We want to find the thickness of a film with (11-20) faces at which LiAlO2 (R-3m) has an electron affinity of 2.33 eV, give or take 0.02 eV. The runs use PBE in VASP. You can choose from 4.2, 5.7, 7.1 and 8.5 Å. Other settings cannot be run.

We start at 7.1 Å and get 2.41 eV. We are above the target, but one run does not give us a slope. At 8.5 Å, the next run gives 2.34 eV. The result falls within the tolerance, which completes the search.